Which of the crystals of three elements meets a set density

This search looked for a density of 8.530 g/cm³, within 0.300 g/cm³, among 14 crystals of three elements. The density was computed candidate by candidate with PBEsol in GPAW 26.7.0. For all candidates, the mean atomic mass was known beforehand:

```
candidate	structure	mean atomic mass (u)
Al5GaN6	P31m	24.06
SiGeSn2	C222	84.53
OsAsS	P2_1/c	99.07
GePb2C3	C2/m	87.18
Sc2AlN3	C2/c	26.49
ZrFe6Si6	P6/mmm	45.75
NbMoN	P3m1	67.62
Ca4SiGe	P4/mmm	43.50
Ca2LiGa	Heusler	39.20
Y2SeO2	I4/mmm	57.76
Ti7NbS8	P-6m2	42.78
HgPbS2	P3m1	117.98
NaSnN	P6_3mc	51.90
V2CrFe	P4/mmm	52.43
```

Earlier results for crystals of three elements showed that those with a higher mean atomic mass mostly had a higher density. This trend guided the choice of candidates. Candidate 1, OsAsS, gave a density of 10.193 g/cm³. Too high. A lower mean atomic mass was sought, and SiGeSn2, at 84.53 u, gave 6.450 g/cm³. The last two results, joined by a straight line, pointed to a mean atomic mass of about 92.61 u. Among the remaining crystals, GePb2C3 was closest at 87.18 u, giving 8.517 g/cm³. It matched 8.530 g/cm³ within the tolerance, which identified it as the crystal looked for. The search took three runs.